# Finding the strain along [010] under uniaxial stress at which NaFeF3 (Cmcm) reaches a target uniaxial stress

Target: a uniaxial stress of 1.2 GPa for NaFeF3 (Cmcm), within 0.1 GPa. Setting to vary: strain along [010] under uniaxial stress. Each value is calculated with PBEsol in VASP. Only -2, -1, +1 and +2 % can be used as settings.

Starting at +1 % gives 0.6 GPa.
The value so far is too low. Since more stretching needs more tensile stress, the next setting is +2 %. It gives 1.3 GPa.
The result lies within the tolerance, so the search is over.
Interpolated between runs: 1.2 GPa at about +1.86 %.